Exercise: at which thickness of a film with (11-20) faces does the mean nearest-neighbour distance of SiGe2Pb (R3m) reach 2.512 Å, within 0.001 Å? We answer this with calculations using PET-OMat-S in UPET. Calculations are available only at 6.3, 8.5, 10.6 and 12.7 Å.

At 10.6 Å, the first calculation gives 2.509 Å. This is too low. One run does not show which way to go. So a second run is made at 12.7 Å. It gives 2.513 Å. The target of 2.512 Å is reached within the tolerance. The search ends after two runs.